The aim here is to find, among 12 crystals that contain carbon, one with an effective hole mass of 0.699 mₑ to within 0.070 mₑ. Each candidate gets its own PBEsol calculation in GPAW, one after the other. The crystal structures were relaxed beforehand with PBE.

For each candidate, the band gap is known from calculations done before. The values are:

```
candidate         band gap (eV)
Si7SnC8 (Pm)                1.4
SiPbC2 (P-4m2)              0.9
GeSiC2 (P6_3mc)             1.8
SiSnC2 (P-4m2)              1.0
TiCO4 (I4_1/amd)            2.0
Si2GeCO8 (C2)               4.4
Ge2CSO (Cc)                 1.5
TiSiC2 (P-4m2)              0.4
ZrSi2C3 (P6_3mc)            0.6
CdCO3 (R-3c)                2.5
ZrSi5C6 (P3m1)              0.7
SiCO4 (P321)                5.7
```

We lean on earlier results for crystals that contain carbon, in which a larger band gap mostly goes together with a larger effective hole mass. Our first calculation, for ZrSi5C6, gives 0.288 mₑ. That is too low, so we moved to a crystal with a larger band gap: Ge2CSO, at 1.5 eV. It gives 1.602 mₑ. The straight line through the last two results reaches the target at a band gap of about 1.0 eV, so SiSnC2, with 1.0 eV, is next. It comes out at 0.362 mₑ. The value is too low, so we went for Si7SnC8, which has a larger band gap of 1.4 eV. It gives 0.651 mₑ. This is the one we were looking for, found after four runs.